The effective electron mass should be 1.675 mₑ, within 0.060 mₑ. Candidates: 8 crystals that contain bismuth, calculated in turn with rVV10 in VASP 6.6.1.

The table lists the band gap of each candidate, taken from earlier calculations.

\begin{tabular}{lr}
\hline
candidate & band gap (eV) \\
\hline
Ge2BiSbTe5 (P3m1) & 0.45 \\
TaPb2BiO6 (Pmm2) & 1.23 \\
InBi2SbS6 (R3m) & 0.60 \\
Bi4Se3S3 (Pm) & 1.05 \\
GeBi2Sb2S7 (P3m1) & 0.46 \\
Ca2NbBiO6 (Pmm2) & 1.44 \\
GeBi2Te4 (R-3m) & 0.49 \\
Sr2NbBiO6 (Pmm2) & 1.40 \\
\hline
\end{tabular}

In earlier results for crystals that contain bismuth, band gap and effective electron mass mostly rise together: a larger band gap goes with a larger effective electron mass. The next candidate is chosen on that basis.

Run 1, GeBi2Te4: 0.123 mₑ.

Below target. Next is Sr2NbBiO6, with a larger band gap of 1.40 eV: 1.671 mₑ.

This crystal meets the target within the tolerance. The search stops here.